This search looks for a density of 3.3 g/cm³, within 0.1 g/cm³, among 9 crystals that contain sulfur. Each candidate is calculated in turn with PBE in the unnamed code.

The table below lists the known mean atomic mass of each candidate.

| candidate | mean atomic mass (u) |
|---|---|
| K4PbS3 (P4/mmm) | 57.5 |
| NaRuS3 (P4mm) | 44.0 |
| AlGe6S (Fm-3m) | 61.9 |
| BeCd3S2 (I4/mmm) | 68.4 |
| W2S (R3m) | 133.2 |
| SnSe2S4 (Ama2) | 57.8 |
| ZrGa2S2 (P4mm) | 59.0 |
| BeS (P4/mmm) | 20.5 |
| Zn2SeS (P4/mmm) | 60.4 |

Earlier results for crystals that contain sulfur show that a higher mean atomic mass mostly goes with a higher density. This trend guides the choice of candidates. We start with W2S, which gives 14.7 g/cm³. The value lies above the target, so we move to a lower mean atomic mass. K4PbS3 has 57.5 u and gives 2.7 g/cm³. A straight line through the last two results puts the target at a mean atomic mass of about 61.3 u. Among the remaining candidates, AlGe6S comes nearest, at 61.9 u. It gives 3.4 g/cm³. The target, 3.3 g/cm³, is thus met by this crystal. In total the search took three runs.